**Matching a target band gap within films with (0001) faces**

A crystal is sought among 10 films with (0001) faces whose band gap lies within 0.060 eV of 0.463 eV. The candidates are calculated in turn with PBE, run in the unnamed code.

Earlier calculations give the following values of mean nearest-neighbour distance for the candidates.

| candidate | crystal structure | film | mean nearest-neighbour distance (Å) |
|---|---|---|---|
| Ta3Mo2Si10(0001) | – | 11 Å, Mo at the surface | 2.5376 |
| Ge3N4(0001) | P6_3/m | 4.7 Å | 1.8035 |
| Rh2O3(0001) | R-3c | 18.7 Å | 2.0186 |
| MgGeO3(0001) | R-3 | 13.9 Å | 1.9168 |
| TiNiO3(0001) | R-3 | 9.2 Å | 1.8705 |
| SnO2(0001) | P3_121 | 12.8 Å | 1.9786 |
| Co3Mo(0001) | P6_3/mmc | 8.2 Å | 2.4560 |
| Ti(0001) | P6/mmm | 9.3 Å | 2.6487 |
| Al3Co2(0001) | – | 12 Å, Co at the surface | 2.4907 |
| WSiAs(0001) | – | 9 Å, As at the surface | 2.5188 |

For films with (0001) faces, earlier results suggest that a larger mean nearest-neighbour distance usually comes with a smaller band gap, so the choice follows that trend. The first candidate is Co3Mo(0001). Its band gap comes out as 0.000 eV. The last value is too low. Choosing a smaller mean nearest-neighbour distance leads to Rh2O3(0001), with a mean nearest-neighbour distance of 2.0186 Å, which gives 0.466 eV. Rh2O3(0001) meets the target with 0.466 eV, after two runs.